Search over share of Se replaced by S for a target mean nearest-neighbour distance of YCuSeO (P4/nmm)

We search for the share of Se replaced by S that brings the mean nearest-neighbour distance of YCuSeO (P4/nmm) to 2.367 Å ± 0.003 Å, using MACE-MPA-0+D3(BJ) in MACE 0.3.16. Calculations are available only at 0, 25, 50, 75 and 100 %.

At 75 %, the first calculation yields 2.315 Å. With the value too low and only one point so far, the next calculation is placed at 50 %, which yields 2.329 Å.

The last step helped but fell short. The run at 25 %, further along, gives 2.332 Å. The change was in the right direction but too small, so the next run is at 0 %. It gives 2.367 Å. That matches the target of 2.367 Å within the tolerance, and the search stops here.

The runs, in the order in which they were made:

| share replaced (%) | mean nearest-neighbour distance (Å) |
|---|---|
| 75 | 2.315 |
| 50 | 2.329 |
| 25 | 2.332 |
| 0 | 2.367 |